Calculations with r2SCAN in VASP are used to find the strain along [001] under uniaxial stress at which Ta5NbC2N4 (Cm) has a mean nearest-neighbour distance of 2.0932 Å, within 0.0008 Å. The set of permitted settings is limited to -1.5, 0, +1.5 and +3 %.

Starting at -1.5 %, the run returns 2.0859 Å. It is known that stretching a crystal usually moves its atoms apart. As the value so far is too low, 0 % is the appropriate next setting. It yields 2.0936 Å. This value is close enough to the target, and the search stops here. By interpolation, the setting for exactly 2.0932 Å is about -0.08 %.